A crystal with the wanted electron affinity among films with (11-20) faces

Goal: among 9 films with (11-20) faces, find one with an electron affinity of 4.539 eV (tolerance 0.060 eV). Each candidate is calculated separately in SIESTA at the PBEsol level.

Each candidate already has a calculated band gap. These are:

| candidate | crystal structure | film | band gap (eV) |
|---|---|---|---|
| InSb(11-20) | wurtzite | 4.7 Å | 1.396 |
| BaNiO3(11-20) | P6_3mc | 8.4 Å | 0.458 |
| Li2NbBiO6(11-20) | R-3 | 7.8 Å | 0.945 |
| In4As2PN(11-20) | R3m | 10.2 Å | 0.446 |
| MgCd2S3(11-20) | P3m1 | 8.2 Å | 2.310 |
| CuAgBrCl(11-20) | P3m1 | 4.0 Å | 1.897 |
| Pb2SeS(11-20) | R-3m | 4.2 Å | 1.673 |
| Si2GeSnC2(11-20) | P3m1 | 3.5 Å | 0.563 |
| BaSrI2F2(11-20) | R-3m | 8.5 Å | 3.404 |

Earlier results for films with (11-20) faces show that those with a larger band gap mostly have a smaller electron affinity. This guides the choice.

For MgCd2S3(11-20), taken first, the electron affinity is 3.881 eV. To bring the value up, Pb2SeS(11-20) is chosen (band gap 1.673 eV, smaller). Result: 3.011 eV. Contrary to the guide, Pb2SeS(11-20) gives a result further from the target. The search goes on with the band gap as a rough pointer only. To bring the value up, In4As2PN(11-20) is chosen (band gap 0.446 eV, smaller). Result: 4.500 eV. This crystal fits the target, and the search ends after three runs.